Finding the strain along [100] under uniaxial stress that sets the density of MnFe2Co (C2/m)

Task: find the strain along [100] under uniaxial stress at which MnFe2Co (C2/m) has a density of 8.26 g/cm³, within 0.01 g/cm³. The runs use PBE in VASP. Runs are possible only at -3.6, -2.4, -1.2 and 0 %.

At 0 %, the first run gives 8.21 g/cm³. The result is too low. Recall that stretching a crystal usually lowers its density. We therefore try -2.4 % and get 8.30 g/cm³.

A straight line through the last two runs reaches the target at about -1.3 %. The nearest available setting is -1.2 %. It gives 8.26 g/cm³. That is close enough. The search took three runs.